The density of Ga4GeO8 (C2/m) should come to 5.836 g/cm³, within 0.030 g/cm³. The question is which pressure achieves this, and GFN1-xTB calculations in tblite 0.8.0 settle it. Runs were possible at a fixed set of values, namely 0, 3, 6 and 12 GPa.

A first run at 0 GPa returns 5.317 g/cm³. So far the value is too low. Physics tells us that pressure raises the density. That points the search toward 6 GPa. The run there gives 5.594 g/cm³.

A linear estimate from the last two runs puts the target near 11.2 GPa. We run at 12 GPa, the nearest setting. The result is 5.844 g/cm³. That is within the tolerance, so the search ends here.

The runs are gathered in the table that follows. Their order matches the order in which they were made.

| pressure (GPa) | density (g/cm³) |
|---|---|
| 0 | 5.317 |
| 6 | 5.594 |
| 12 | 5.844 |